This search asks which of 14 films that contain beryllium has an ionisation energy of 7.03 eV to within 0.10 eV. Candidates are calculated one by one with PBEsol, using VASP 6.6.1. The table below lists the mean nearest-neighbour distance of each candidate, taken from earlier calculations.

```
candidate          crystal structure                     film  mean nearest-neighbour distance (Å)
NaBeAs(11-20)               P6_3/mmc                    9.6 Å                               2.3843
LiBeBO3(010)                     P-1                    7.9 Å                               1.4906
BeO(10-10)                  wurtzite                   11.7 Å                               1.5981
Mg2Be4P3N(010)                    Cm                    7.0 Å                               1.9874
Be3Te2S(110)                       –   12 Å, S at the surface                               2.2565
BeSiP2(11-20)                    R3m                    9.0 Å                               2.1440
BeF2(10-11)                   P6_222                    6.6 Å                               1.5103
BeCd4Te3Se2(010)                  Cm                    6.5 Å                               2.5177
Be3Te2O(110)                       –   12 Å, O at the surface                               2.0653
Be3HgSe2S2(11-20)                R3m                    5.5 Å                               2.1557
Mg3BeSi2(111)                      –  15 Å, Be at the surface                               2.6812
BeSe(110)                zinc blende                   10.9 Å                               2.1865
ZnBe3O4(110)                    Amm2                    6.4 Å                               1.6047
BeTe(110)                zinc blende                    9.9 Å                               2.3926
```

For films that contain beryllium, earlier results suggest that as the mean nearest-neighbour distance rises, the ionisation energy tends to fall. That helps in choosing which candidate to try.

First we calculate BeTe(110) and obtain 5.28 eV. The result is below the target. Next is Be3Te2O(110), with a smaller mean nearest-neighbour distance of 2.0653 Å, which gives 4.58 eV. This goes against the rule of thumb, since Be3Te2O(110) moved away from the target. The mean nearest-neighbour distance is clearly not the only factor, and the search goes on. Since the value is too low, we move to BeF2(10-11), which has a smaller mean nearest-neighbour distance (1.5103 Å). The result is 9.38 eV. Since the value is too high, we move to Mg2Be4P3N(010), which has a larger mean nearest-neighbour distance (1.9874 Å). The result is 4.86 eV. Too low, so we pick a smaller mean nearest-neighbour distance. For BeO(10-10), with 1.5981 Å, we get 7.10 eV. This is the crystal we were after, which ends the search after five runs.